Which share of Ge replaced by Si gives the wanted band gap for GeSnO4 (Immm)

The band gap of GeSnO4 (Immm) should come to 0.74 eV, within 0.06 eV. The question is which share of Ge replaced by Si achieves this. Runs with PBE in GPAW 26.7.0 are used to find out. Only 0, 25, 50, 75 and 100 % can be used. Other settings are not available for runs.

First run: at 75 %, the value is 1.54 eV.
The value is too high. With only one run, the right direction is unclear. The second run, at 25 %, gives 0.99 eV.
A straight line through the last two runs reaches the target at about 2 %. The nearest available setting is 0 %. It gives 0.71 eV.
The run at 0 % gives 0.71 eV. That meets the target of 0.74 eV. The search took three runs.